Selecting a crystal from sheets that contain chlorine by its ionisation energy

The aim is to find, among 14 sheets that contain chlorine, a crystal with an ionisation energy of 8.1 eV, accepted within 0.1 eV. Each candidate is calculated separately with LDA, using VASP. The crystal structures used here were relaxed beforehand with PBE+D3(BJ). Before the search begins, the band gap of each candidate is taken from earlier calculations and listed in the table that follows.

| candidate | form | band gap (eV) |
|---|---|---|
| NaNbCl6 | 2 layers | 2.164 |
| NaBiCl4 | single layer | 2.668 |
| MgCdCl4 | 2 layers | 3.941 |
| Re3Se4Cl | 2 layers | 1.029 |
| CdCl2 | 4 layers | 3.273 |
| In2NCl | 2 layers | 0.963 |
| AlAgCl4 | 2 layers | 2.849 |
| NbS2Cl2 | 2 layers | 1.429 |
| BiClO | 2 layers | 2.539 |
| Bi2PICl2 | 2 layers | 0.964 |
| Ga2Te2ICl | 4 layers | 1.371 |
| CdBiClO2 | single layer | 3.063 |
| CuTe2Cl | 2 layers | 0.614 |
| LuYCl6 | 4 layers | 4.558 |

For sheets that contain chlorine, earlier results indicate that the ionisation energy is mostly higher where the band gap is larger. The search uses this to decide which candidate to try.

For the first candidate, Ga2Te2ICl, the calculation gives 5.8 eV. Because the value is too low, the search turns to MgCdCl4, which has a larger band gap (3.941 eV). The calculation gives 8.1 eV. This crystal is the one that was looked for, so the search ends here.